### Screening of crystals of space group R32 by density

Among 13 crystals of space group R32, the one with a density of 11.31 g/cm³, within 0.40 g/cm³, is sought. The density is calculated with r2SCAN in the unnamed code for one candidate at a time.

For all candidates, the mean atomic mass is available in advance, as listed below.

| candidate | mean atomic mass (u) |
|---|---|
| ScFeO3 | 30 |
| Ti3W5 | 133 |
| CaHfAl2O6 | 37 |
| Sr3YSi8 | 48 |
| ScGa3O6 | 35 |
| LaIn2BiO6 | 67 |
| AlFeO3 | 26 |
| ScAl2BiO6 | 40 |
| Ta2WN3 | 98 |
| YAl2BiO6 | 45 |
| CdSnO3 | 56 |
| LaAl2BiO6 | 50 |
| Hf3W3Sb2 | 166 |

Candidates are selected using a trend found in earlier results for crystals of space group R32: those with a higher mean atomic mass mostly have a higher density.

1. For AlFeO3, the first candidate, the calculated density is 4.68 g/cm³.
2. This result is below the target, so a crystal with a higher mean atomic mass is taken next: Ta2WN3, whose mean atomic mass is 98 u. It gives 15.41 g/cm³.
3. Drawing a straight line through the last two points, the target should sit near a mean atomic mass of 70 u. LaIn2BiO6 is nearest among those left, with 67 u, and comes out at 8.00 g/cm³.

The search was ended at this stage. According to the guiding rule and the values computed so far, a mean atomic mass between 67 u and 98 u would be required. None of the untried candidates has a mean atomic mass in that range. The closest value, 8.00 g/cm³, was obtained for LaIn2BiO6.